In this example we want to find the pressure at which the mean nearest-neighbour distance of KYSn2O6 (Amm2) comes to 2.135 Å, within 0.001 Å. We answer this with calculations using MACE-MPA-0 in MACE. Only 0, 2.5, 5 and 7.5 GPa are available as settings for the runs, and any answer must be chosen from among them.

We begin with a first run at 5 GPa, which gives 2.141 Å. Because the current value is too high, we need to push it the other way. Here a basic physical fact helps: pressure usually brings the atoms closer together. Following it, we choose 7.5 GPa and obtain 2.135 Å. That is close enough to 2.135 Å, so the answer is 7.5 GPa, where the value is 2.135 Å. Altogether we needed two runs.